### Basal-plane Drude plasma energy across crystals that contain silver: locating a target value

The search covers 11 crystals that contain silver, looking for a basal-plane Drude plasma energy of 6.21 eV with a tolerance of 0.10 eV. Each candidate is calculated separately with r2SCAN in the unnamed code.

Earlier calculations give the Fermi velocity of each candidate, listed in the table below.

```
candidate	mean Fermi velocity (×10⁵ m/s)
CuAgSb2 (P-3m1)	7.441
AgPdSn2 (P-3m1)	10.183
Ag2RhIr (P3m1)	4.105
Cu3Ag (I4/mmm)	11.517
AgRh (P3m1)	3.522
Ag3Sn (I4/mmm)	9.584
Cu2AgAu (I4/mmm)	11.693
AgPt2Ru (P3m1)	3.293
TiAgRuW (P4mm)	3.646
AlAg (I4_1/amd)	10.337
AgPt (WC type)	9.195
```

Within crystals that contain silver, those with a higher Fermi velocity have mostly shown a higher basal-plane Drude plasma energy in earlier results, and the selection follows this rule.

1. Cu2AgAu comes first and gives 8.48 eV.
2. The value is too high, which points to a lower Fermi velocity. The next candidate, CuAgSb2 at 7.441 ×10⁵ m/s, gives 6.82 eV.
3. With the result above the target, the search moves to a lower Fermi velocity and takes Ag2RhIr (4.105 ×10⁵ m/s), which gives 6.26 eV.

With this result the crystal sought is found, and no further candidates are examined.